# Finding the thickness of a film with (110) faces that gives Si2GeC (Pmc2_1) the wanted surface energy

We want to find the thickness of a film with (110) faces at which Si2GeC (Pmc2_1) has a surface energy of 0.9 J/m², within 0.1 J/m². The runs are done with PBE in the unnamed plane-wave code. Keep in mind that calculations are available only at 6, 9, 12 and 15.1 Å, so the answer has to be one of these settings.

We start at 15.1 Å and obtain 0.5 J/m². A value that is too low at an extreme setting leaves only one direction open. Accordingly, 9 Å was examined next, and it gave 0.7 J/m². Since the last step helped but did not reach the target, we push on to 6 Å and get 0.9 J/m². This meets the target of 0.9 J/m² within the tolerance, so no further runs are needed.